Task: find the thickness of a film with (0001) faces at which the band gap of GeO2 (P3_221) reaches 3.89 eV, within 0.05 eV. Calculations use HSE06@PBE in GPAW. All geometries come from a prior relaxation with LDA. Results can be obtained only for 5.6, 7.5, 9.4 and 11.3 Å.

First run, at 11.3 Å: 4.93 eV. Too high on the first run, which used an end setting. The remaining settings all lie on one side. Next: 9.4 Å. Result: 4.90 eV.

The step was too small. Going further, to 5.6 Å, gives 3.92 eV. The result is close enough to 3.89 eV. The search ends here, after three runs.